For MoSe2 (P6_3/mmc), I searched for the biaxial strain in the (0001) plane that gives a mean nearest-neighbour distance of 2.517 Å within 0.001 Å, using PBE+D3(BJ) in the unnamed code. The setting can only take the values -1.6, -0.8, 0, +0.8 and +1.6 %.

At 0 % the result is 2.526 Å. The value so far is too high. Since stretching a crystal usually moves its atoms apart, the next setting to try is -0.8 %, which gives 2.521 Å. Fitting a line through the last two results puts the target near -1.44 %. I ran the nearest setting, -1.6 %: 2.517 Å. That is close enough to 2.517 Å to be within the tolerance, so no further runs are needed.